## Screening crystals of space group I2_12_12_1 by transverse speed of sound

Which of these 8 crystals of space group I2_12_12_1 reaches a transverse speed of sound of 2.54 km/s, within 0.06 km/s? We find out by running PET-OMat-S in UPET on one candidate after another. Here is the mean nearest-neighbour distance for each candidate, taken from earlier calculations.

| candidate | mean nearest-neighbour distance (Å) |
|---|---|
| Sr2Au3PdGe4 | 2.76 |
| MgSnBiP | 2.66 |
| AlGaAsP | 2.42 |
| MgZnC2N4 | 1.43 |
| MgSnSbP | 2.65 |
| MgSnAsP | 2.58 |
| MgSiAsP | 2.37 |
| MgPbAsP | 2.61 |

Earlier results for crystals of space group I2_12_12_1 show that those with a larger mean nearest-neighbour distance mostly have a lower transverse speed of sound. We use this to guide the choice.

We begin with MgZnC2N4, which gives 2.72 km/s.

Too high, so we move to a larger mean nearest-neighbour distance and try MgSiAsP (2.37 Å), which gives 3.26 km/s.

For MgSiAsP, the value went the wrong way despite the rule of thumb. Clearly the mean nearest-neighbour distance does not decide everything, and the search continues. Since the result is above the target, we pick Sr2Au3PdGe4, with a larger mean nearest-neighbour distance of 2.76 Å. Result: 1.58 km/s.

Going by a straight line through the last two points, a mean nearest-neighbour distance of about 2.54 Å should hit the target. The nearest candidate left is MgSnAsP (2.58 Å), giving 2.58 km/s.

This is the crystal we were looking for, found after four runs.